A band gap of 3.176 eV, to within 0.060 eV, is sought among 8 crystals that contain sulfur. One candidate at a time is calculated with PBE0@PBE in GPAW 26.7.0. The calculations were performed on structures previously relaxed at the PBEsol level.

The following table gives the mean atomic mass, already known, for every candidate.

```
candidate          mean atomic mass (u)
Cd2HgSeS2 (I-4m2)                  94.8
MgCd5Se4S2 (P3m1)                  80.5
KLiH2S2 (P-4m2)                    18.7
Mg3Cd3Se2S4 (Cm)                   58.0
Tl4SnS4 (P-43m)                   118.3
MgCdS2 (P3m1)                      50.2
Cd4Se3S (Pm)                       89.8
Mg3Zn3Se2S4 (Cm)                   46.3
```

For crystals that contain sulfur, a smaller band gap has mostly been found together with a higher mean atomic mass in earlier results, and candidates are chosen on this basis.

1. The search is begun with KLiH2S2, for which 4.873 eV is obtained.
2. Too high a value calls for a higher mean atomic mass, and MgCd5Se4S2, with 80.5 u, is calculated next, yielding 2.412 eV.
3. A straight line through the last two results puts the target at a mean atomic mass of about 61.3 u. Of the remaining candidates, Mg3Cd3Se2S4 comes nearest (58.0 u) and gives 2.101 eV.
4. Contrary to the rule of thumb, the result for Mg3Cd3Se2S4 moved away from the target. The mean atomic mass is therefore not a sufficient guide, and the search is continued. Since the result is too low, a lower mean atomic mass is required. The candidate Mg3Zn3Se2S4 (46.3 u) gives 3.179 eV.

The search is ended here, since this crystal is the one sought. It was found after four runs.